**The lattice parameter a of crystals with the Heusler structure that contain platinum and selection of a candidate with the target value**

Which of 11 crystals with the Heusler structure that contain platinum has a lattice parameter a of 6.63 Å, within 0.03 Å, was determined by calculating the lattice parameter a of the candidates one by one with MACE-MPA-0 in MACE. The candidates are listed below together with their known mean atomic mass.

| candidate | mean atomic mass (u) |
|---|---|
| TiZn2Pt | 93.43 |
| Al2PtIr | 110.32 |
| LiTiPt2 | 111.24 |
| LiIn2Pt | 107.92 |
| Al2CoPt | 76.99 |
| FeNi2Pt | 92.08 |
| FeCoPt2 | 126.23 |
| HfPt2Sn | 171.84 |
| TiZnPt2 | 125.85 |
| ZnCuPt2 | 129.77 |
| AlCu2Pt | 87.29 |

Among crystals with the Heusler structure that contain platinum, a higher mean atomic mass has been found in earlier results to go mostly with a larger lattice parameter a, and the selection was guided accordingly. For TiZnPt2, the first candidate, the lattice parameter a was calculated as 6.25 Å. A crystal with a higher mean atomic mass was required, since the result was too low. For HfPt2Sn, with 171.84 u, the calculation yielded 6.66 Å. After two runs, HfPt2Sn was identified as meeting the target of 6.63 Å, with 6.66 Å.